## The volume per atom of CoNi2RuGe4 (Pm) as a function of strain along [010] under uniaxial stress: locating the target

The question for CoNi2RuGe4 (Pm) is at which strain along [010] under uniaxial stress its volume per atom reaches 13.290 Å³, within 0.009 Å³. We are answering it with PBEsol calculations in VASP. We can carry out the calculations at -2.4, -1.2, 0, +1.2 and +2.4 %, and at no other settings.

Starting from -1.2 %, we get 13.344 Å³.

So far the result is too high. Since stretching a crystal usually gives it more volume, we moved to -2.4 % next, and that gave 13.295 Å³. This meets the target of 13.290 Å³ within the tolerance, and the search is finished.